### Target volume per atom for W3MoTeSe7 (Pm): a search over biaxial strain in the (001) plane

The aim of this search is to find the biaxial strain in the (001) plane at which the volume per atom of W3MoTeSe7 (Pm) reaches 20.6 Å³, within 0.1 Å³. Each setting is checked by a calculation with PBE+D3(BJ) in the unnamed code. No runs can be made between the listed settings, which are -3, -1.5, 0, +1.5 and +3 %.

The initial run is made at 0 % and returns 21.0 Å³. The latest result is too high. The next setting is taken from the side indicated by the fact that stretching a crystal usually gives it more volume, so the search proceeds to -1.5 %, where the value is 20.6 Å³. The result is within the tolerance, so the workflow accepts it and stops the search.